The target is a mean nearest-neighbour distance of 1.8818 Å for Ta2O5 (C2/c), with a tolerance of 0.0004 Å. The setting varied is pressure, and each point is calculated with r2SCAN in the unnamed plane-wave code. Only 0, 3, 6 and 9 GPa can be used as settings for the runs.

A first calculation at 0 GPa returns 1.8904 Å. The value so far is too high. Since pressure usually brings the atoms closer together, the next run uses 6 GPa, which gives 1.8851 Å. A linear estimate from the last two points gives about 9.7 GPa. The closest setting available, 9 GPa, gives 1.8820 Å. With the result this close to 1.8818 Å, within the tolerance, no further runs are needed. The search took three runs.